Search over biaxial strain in the (001) plane for Al3SbAs2 (Cm): the density should come to 3.771 g/cm³ within 0.007 g/cm³. Calculations: r2SCAN, VASP 6.6.1. Only the settings 0, +1, +2 and +3 % are open for runs.

At +1 % the calculation gives 3.865 g/cm³. The last result is too high, and stretching a crystal usually lowers its density. The next run therefore uses +2 % and gives 3.819 g/cm³. A straight line through the last two runs reaches the target at about +3.0 %. Nearest available setting: +3 %, giving 3.774 g/cm³. This meets the target within the tolerance, and no further runs are needed.